### WMoO6 (P4/mmm): adjusting biaxial strain in the (001) plane to reach a set minimum direct gap

The minimum direct gap of WMoO6 (P4/mmm) should come to 0.436 eV, within 0.004 eV. The biaxial strain in the (001) plane that achieves this is sought with r2SCAN in the unnamed code. Runs are possible only at 0, +0.5, +1 and +1.5 %.

The first run, at +0.5 %, gives 0.493 eV. Too high so far. With a single point the direction is unknown, so 0 % is tried next, giving 0.522 eV. The last two results, joined by a straight line, point to about +1.48 %. At +1.5 %, the closest setting, the value is 0.434 eV. Close enough to 0.436 eV. The search stops after three runs.